At what biaxial strain in the (100) plane does the volume per atom of HfTi2NbSi4 (Pmmm) equal 14.968 Å³ to within 0.030 Å³? This is determined by PBEsol calculations in VASP. Calculations are available only at the following settings: -1.6, -0.8, 0, +0.8 and +1.6 %.

At 0 % the calculation yields 15.197 Å³. It is known that stretching a crystal usually gives it more volume. With the present value too high, the next run uses −1.6 % and gives 14.952 Å³. With this result the target of 14.968 Å³ is reached within the tolerance, and the search stops. By interpolation, the setting for exactly 14.968 Å³ is about −1.496 %.